I ask which of 11 crystals of four elements has a maximum zone-centre phonon frequency without LO shift of 280.27 cm⁻¹, within 20.00 cm⁻¹, and calculate the maximum zone-centre phonon frequency without LO shift for one candidate at a time with PBEsol in GPAW.

For each candidate, the table gives its bulk modulus from earlier calculations.

```json
[
  {"candidate": "In2BSbAs2", "structure": "Imm2", "bulk modulus (GPa)": 63.14},
  {"candidate": "Ba2AuPtAs2", "structure": "P-6m2", "bulk modulus (GPa)": 67.54},
  {"candidate": "Rb2Ca2BrCl5", "structure": "Cmmm", "bulk modulus (GPa)": 25.63},
  {"candidate": "SrTi2PbO6", "structure": "Fm-3m", "bulk modulus (GPa)": 188.62},
  {"candidate": "MgZnCdTe3", "structure": "P3m1", "bulk modulus (GPa)": 42.16},
  {"candidate": "KSr2AsI2", "structure": "P-6m2", "bulk modulus (GPa)": 23.87},
  {"candidate": "Cs2SnPbI6", "structure": "P4/mmm", "bulk modulus (GPa)": 17.89},
  {"candidate": "In4Sb2AsP", "structure": "P3m1", "bulk modulus (GPa)": 50.76},
  {"candidate": "Y2ScInN4", "structure": "P4mm", "bulk modulus (GPa)": 174.46},
  {"candidate": "Li3GaPbTe4", "structure": "P-43m", "bulk modulus (GPa)": 32.85},
  {"candidate": "Ga2CdSiAs4", "structure": "I-42m", "bulk modulus (GPa)": 69.06}
]
```

Earlier results for crystals of four elements show that those with a higher bulk modulus mostly have a higher maximum zone-centre phonon frequency without LO shift, and I use this to guide the choice.

1. Beginning with Cs2SnPbI6, I get 120.78 cm⁻¹.
2. The value falls short of the target. Next comes In2BSbAs2, with a higher bulk modulus of 63.14 GPa, and it gives 592.42 cm⁻¹.
3. The linear estimate through the last two points is a bulk modulus of 33.19 GPa. The nearest candidate still open is Li3GaPbTe4, with 32.85 GPa. The result is 325.64 cm⁻¹.
4. From the last two results, a straight line points to a bulk modulus of about 27.70 GPa. I take Rb2Ca2BrCl5, whose bulk modulus of 25.63 GPa is the closest remaining, and get 282.70 cm⁻¹.

This is the crystal I was looking for.